This search covers 13 crystals that contain molybdenum. The target is a shear modulus of 40.5 GPa, within 0.8 GPa, and each candidate gets its own MACE-MPA-0+D3(BJ) run in MACE 0.3.16. Here is the mean nearest-neighbour distance of each candidate, taken from earlier calculations.

```
candidate   structure  mean nearest-neighbour distance (Å)
WMo3S8           Imm2                                2.406
WMo3S8           Pmm2                                2.407
WMoSe4          P-6m2                                2.537
WMoSe3S          P3m1                                2.494
Mo4SeS7          P3m1                                2.419
Mo2TeS3          Imm2                                2.463
MoSeS          P6_3mc                                2.451
W3MoSe2S6          Cm                                2.426
WMoTe4          P-6m2                                2.723
Mo3Te2S4           Cm                                2.476
Mo4Te6SeS          Pm                                2.622
MoSeS           P-3m1                                2.451
Mo3Te2Se3S         Cm                                2.529
```

Among crystals that contain molybdenum, mean nearest-neighbour distance and shear modulus mostly move in opposite directions: a larger mean nearest-neighbour distance tends to mean a lower shear modulus. This guides our choice. We calculate WMoSe4 first and get 37.9 GPa. Below target. WMoSe3S has a smaller mean nearest-neighbour distance, 2.494 Å, and gives 35.5 GPa. WMoSe3S does not follow the rule of thumb and lands further off. The mean nearest-neighbour distance is not the whole story. We go on. Since the result is too low, the next candidate has a smaller mean nearest-neighbour distance: Mo4SeS7, at 2.419 Å, giving 42.1 GPa. The linear estimate is a mean nearest-neighbour distance of about 2.437 Å. The closest remaining candidate is W3MoSe2S6, at 2.426 Å, which gives 43.9 GPa. W3MoSe2S6 goes the wrong way, against the rule of thumb. The mean nearest-neighbour distance alone does not decide the result. Since the result is too high, the next candidate has a larger mean nearest-neighbour distance: Mo3Te2S4, at 2.476 Å, giving 38.3 GPa. This is too low, so we pick a crystal with a smaller mean nearest-neighbour distance: MoSeS (P6_3mc), at 2.451 Å. It gives 40.0 GPa. That is the crystal we were after. The search ends.